### Tuning the maximum atomic spin moment of FeCoPb2O6 (Fm-3m) by changing the pressure

Our goal was a maximum atomic spin moment of 2.251 μB, within 0.007 μB, for FeCoPb2O6 (Fm-3m). The question was which pressure gave this, and we found out by calculation with LDA in VASP 6.6.1. We could only run calculations at 0, 4, 8 and 12 GPa, so we limited the search to these settings.

The first run, at 0 GPa, gave 2.357 μB. We had started at one end of the range, and the result there was already too high. Because no setting lay further out on that side, the search could only continue in the other direction. The next run used 4 GPa and returned 2.306 μB. From the last two points, a straight line gave about 8.3 GPa for the target. The nearest available setting was 8 GPa. It gave 2.268 μB. Still short of the target, we kept going in the same direction to 12 GPa. The result was 2.232 μB. No available setting gave a value within the tolerance. The target of 2.251 μB was between the results for 8 GPa and 12 GPa, and since these two were neighbours, there was nothing left to test between them. We recorded 8 GPa as the closest, with 2.268 μB, and noted that a straight line between the two results crossed the target at about 9.9 GPa.